## Which of the crystals of space group P3m1 has the Fermi velocity we want

Which of these 11 crystals of space group P3m1 has a Fermi velocity of 2.9 ×10⁵ m/s, within 0.1 ×10⁵ m/s? We'll check them one by one, using PBEsol in GPAW 26.7.0.

Here is what earlier calculations give for the mean nearest-neighbour distance of each candidate.

```
candidate  mean nearest-neighbour distance (Å)
CuAgIrRu                                  2.63
ZnSiP2                                    2.25
TiVC                                      2.05
Ni2RhMo                                   2.52
Mn2PI                                     2.40
AlRh                                      2.49
TiAlCo                                    2.46
GaCu                                      2.54
AuBiS2                                    2.57
HfMoSi                                    2.53
NiTeSe                                    2.46
```

We look at earlier results for crystals of space group P3m1. Those with a larger mean nearest-neighbour distance mostly show a higher Fermi velocity. So we choose with that in mind.

We start with TiAlCo. Its Fermi velocity comes out at 1.6 ×10⁵ m/s.

Too low. So next we want a larger mean nearest-neighbour distance. That's GaCu, at 2.54 Å. It gives 9.1 ×10⁵ m/s.

Above target. Next is Ni2RhMo, whose mean nearest-neighbour distance is smaller, at 2.52 Å. We get 2.6 ×10⁵ m/s.

The value is too low, so we move to a larger mean nearest-neighbour distance. We take HfMoSi (2.53 Å) and get 4.1 ×10⁵ m/s.

So the search ends without a match. From what we have seen, and from the rule we used, the right crystal would have its mean nearest-neighbour distance between 2.52 Å and 2.53 Å. No remaining candidate has that. The closest was Ni2RhMo, with 2.6 ×10⁵ m/s.